## Locating a target value of longitudinal speed of sound among crystals of space group P4/mmm

This section describes a search among 13 crystals of space group P4/mmm for a longitudinal speed of sound of 5.41 km/s (tolerance 0.10 km/s). Candidates were calculated sequentially with PET-OMat-S in UPET.

Known values of mean atomic mass for the candidates are collected in the table below.

```
candidate  mean atomic mass (u)
VGaPb2O6                     63
ZnSnSeS                      74
HgPd                        154
Co5Ni2Pt3                   100
Al2NiCu                      44
Al2CoRu                      53
Ta3AlRu2                    129
Ta2Nb2CN3                    75
K3BaSe2I                     77
Sr2VSbO6                     44
TiVC2                        31
Ti2AlW                       77
Mn6GePb                      76
```

Previous results for crystals of space group P4/mmm show a general tendency for the longitudinal speed of sound to be lower when the mean atomic mass is higher, and candidates were chosen with this in mind.

The first calculation, for Co5Ni2Pt3, yields a longitudinal speed of sound of 4.40 km/s. Since the result is too low, a candidate with a lower mean atomic mass was selected, namely K3BaSe2I (77 u), which gives 3.17 km/s. That K3BaSe2I lies further from the target than expected shows that the mean atomic mass is not all that matters. Being below the target, this result points to a lower mean atomic mass. TiVC2, with 31 u, was therefore calculated next and gives 10.04 km/s. The last two results, connected by a straight line, point to a mean atomic mass of around 62 u. Of those remaining, VGaPb2O6 lies nearest at 63 u and yields 5.44 km/s. Its value matches the target of 5.41 km/s within the tolerance, so this is the crystal being looked for.